This page records a search for the biaxial strain in the (001) plane that gives Ti2Mo2Si3Ge (Pm) a volume per atom of 14.854 Å³, within 0.010 Å³. All runs were made with PBEsol in VASP. Only the settings -1, -0.5, 0, +0.5 and +1 % can be used for the runs.

The search is started at 0 %, where 14.818 Å³ results. Because stretching a crystal usually gives it more volume, a value that is too low indicates on which side the next setting should lie. The setting +0.5 % was taken and yielded 14.892 Å³. Since no setting lies between 0 % and +0.5 %, and neither of their results is within the tolerance of the target, the search stops here. The target of 14.854 Å³ is bracketed by the two results. The closest result is 14.818 Å³, at 0 %, and a straight-line estimate gives about +0.24 % for 14.854 Å³.